**Finding the biaxial strain in the (001) plane that gives Mn6SiSnC2 (P4/mmm) the wanted density**

Goal: the biaxial strain in the (001) plane that brings the density of Mn6SiSnC2 (P4/mmm) to 7.582 g/cm³, within 0.020 g/cm³. Each run is a calculation with PET-OMat-S in UPET. The calculations can be set up at -1.2, 0, +1.2 and +2.4 %, and at no other settings.

The run at +1.2 % comes out at 7.329 g/cm³.
The value so far is too low. Since stretching a crystal usually lowers its density, the next run moves to -1.2 %, which gives 7.591 g/cm³.
This lies within the tolerance of the target, so the search ends here.
By interpolation, the value would be exactly 7.582 g/cm³ near -1.12 %.